**Searching among crystals of the Cu3Au type for a crystal with a target density**

Which of 10 crystals of the Cu3Au type has a density of 6.979 g/cm³, within 0.500 g/cm³? The density is calculated for one candidate at a time with PET-OMAD-S in UPET 0.3.1.

Known values of the mean atomic mass for the candidates are as follows.

| candidate | mean atomic mass (u) |
|---|---|
| Li3Cu | 21 |
| HfZn3 | 94 |
| LiCu3 | 49 |
| Ta3Hg | 186 |
| Zr3Si | 75 |
| RhIr3 | 170 |
| Ti3Ga | 53 |
| Zr3Hf | 113 |
| Al3In | 49 |
| Sc3In | 62 |

Among crystals of the Cu3Au type, a higher mean atomic mass has mostly gone together with a higher density in earlier results. The search uses this as a guide.

HfZn3 is calculated first, and its density is 9.812 g/cm³. Because the last result exceeds the target, Sc3In is taken next for its lower mean atomic mass of 62 u. Its result is 4.684 g/cm³. A straight line through the last two results puts the target at a mean atomic mass of about 76 u. Of the remaining candidates, Zr3Si comes nearest (75 u), and it gives 6.578 g/cm³. This value satisfies the tolerance, and the search among the crystals stops with this one.